I wanted to know at which biaxial strain in the (0001) plane the volume per atom of InTe (P6_3/mmc) would come to 33.65 Å³, within 0.09 Å³. This was worked out with PBE+D3(BJ) calculations in VASP. Calculations could be done only for the settings -3.6, -2.4, -1.2 and 0 %, and no values between or beyond these were available.

The first setting tried was 0 %, and the result was 35.45 Å³. At this point the value was too high. From physics, stretching a crystal usually gives it more volume. Following this, -1.2 % was run next and gave 34.84 Å³. A straight line through the last two runs reached the target at about -3.5 %. The nearest available setting was -3.6 %, which gave 33.62 Å³. As this was close enough to 33.65 Å³, the search was finished.